Search over 8 crystals of space group Pna2_1. Target band gap: 5.3 eV within 0.1 eV. Each candidate is a separate HSE06@PBE calculation in GPAW. Before these calculations, the geometries were relaxed with LDA.

Known mean atomic mass of each candidate:

```
candidate,mean atomic mass (u)
ZnGeN2,41.5
LiGaO2,27.2
MgSiAs2,50.6
MgSiP2,28.6
NaNbO3,32.8
MgGeN2,31.2
MgSiN2,20.1
MoO3,36.0
```

Guide for this search: among crystals of space group Pna2_1, those with a higher mean atomic mass mostly have a smaller band gap. This comes from earlier results. The first candidate is ZnGeN2. Its band gap comes out as 3.4 eV. Too low. So the next pick has a lower mean atomic mass. LiGaO2, with 27.2 u, gives 5.3 eV. This is the crystal the search was for. The search ends.